Which of 12 crystals that contain gallium has an effective electron mass of 0.55 mₑ, within 0.03 mₑ? Calculations with rVV10 in the unnamed code, one candidate at a time, can find out. As a starting point, here is the minimum direct gap of each candidate from earlier calculations.

```
candidate	minimum direct gap (eV)
Ga4Se3S (Cm)	0.52
AlGa2BP4 (Pmm2)	1.41
GaB2N3 (Fmm2)	3.55
GaAsP2Se6 (R3)	0.83
AlGa2B2N5 (Imm2)	2.99
AlGaBN3 (P-3m1)	1.42
GaB2PN2 (Amm2)	1.13
AlGaS2Br2 (Pmm2)	1.42
GaInS2 (P6_3mc)	0.56
GaB3P2N2 (Pmm2)	1.44
GaAsP2S6 (R3)	1.26
AlGaB2N4 (Pmm2)	2.39
```

Among crystals that contain gallium, a larger minimum direct gap has mostly gone together with a larger effective electron mass in earlier results, and that pattern guides the search.

The first candidate is AlGa2B2N5, and its effective electron mass comes out as 0.46 mₑ.

Below the target, then. Next in line is GaB2N3, chosen for its larger minimum direct gap of 3.55 eV, and it gives 0.55 mₑ.

This crystal fits, and the search ends here.